**Screening crystals of four elements for a target minimum direct gap**

Here the candidates are 11 crystals of four elements, and the target is a minimum direct gap of 2.126 eV within 0.200 eV. We compute it with GLLB-SC in GPAW 26.7.0 for one crystal at a time. The structures used here were not relaxed with the same method: they had been relaxed with PBE beforehand. The table lists the mean atomic mass of the candidates, which is known in advance.

```
candidate,structure,mean atomic mass (u)
Si2Ge3PbN8,Pm,42.38
AlGa3As2P2,Pm,55.99
MgTi2CdO6,R3,32.84
LiAgGeO3,Pmm2,39.24
Cs2KInF6,Fm-3m,53.37
Li2TaNbO6,R-3,38.37
SrPbPI,Pmm2,113.17
Zn3Cd3Te4Se2,P3m1,100.14
MgCd3Te2Se2,P3m1,96.83
ZrHfGe2O8,I-4,45.25
Hg2Pb2Te3Se,Cm,159.67
```

In earlier work on crystals of four elements, crystals with a higher mean atomic mass mostly had a smaller minimum direct gap. We rely on this trend, within crystals of four elements, to pick the next candidate.

Our first candidate, LiAgGeO3, gives 2.476 eV. That is too high, so the next candidate has a higher mean atomic mass: ZrHfGe2O8, with 45.25 u. It gives 6.669 eV. Against the expected trend, ZrHfGe2O8 takes us further from the target. The mean atomic mass alone does not decide the outcome, and we go on. Since we are above the target, we choose a crystal with a higher mean atomic mass. SrPbPI, at 113.17 u, gives 1.857 eV. A straight line through the last two results puts the target at a mean atomic mass of about 109.37 u. Of the crystals left, Zn3Cd3Te4Se2 comes nearest (100.14 u), and it gives 0.672 eV. This is a step in the wrong direction: Zn3Cd3Te4Se2 moved away from the target even though the mean atomic mass suggested otherwise. We carry on. As the value falls short of the target, the next candidate is chosen with a lower mean atomic mass. This is AlGa3As2P2 (55.99 u), which yields 2.002 eV. So this is the crystal we were looking for.